This section identifies a crystal among 12 crystals that contain antimony whose volume per atom equals 30.80 Å³ within 0.50 Å³. Each candidate is calculated in turn with PET-MAD-S 1.6 in UPET.

All candidates come with a known mean atomic mass, given in the following table.

```
candidate             mean atomic mass (u)
AlGa3SbP3 (Pmm2)                      56.4
Al3SbAs2 (I-4m2)                      58.8
In3SbAs2 (P3m1)                      102.7
Al2GaSbP2 (P3m1)                      51.2
GaInSbP (I2_12_12_1)                  84.3
Al2InBSb4 (R3m)                       83.3
NbVSb2O10 (Pm)                        39.1
Al3InSb2As2 (Pmm2)                    73.6
AlSbP2F2 (P2/m)                       41.4
Ti3Sb (Pm-3n)                         66.3
AlGa3In2Sb6 (Pmm2)                    99.7
AlGa3Sb4 (P-43m)                      90.4
```

Earlier results for crystals that contain antimony show that those with a higher mean atomic mass mostly have a larger volume per atom, and this guides the choice of candidates.

The search begins with AlGa3Sb4, which yields 29.09 Å³.

The value falls short of the target. We therefore choose AlGa3In2Sb6, whose mean atomic mass is higher at 99.7 u, and obtain 30.98 Å³.

This crystal is therefore the one we look for, and the search ends.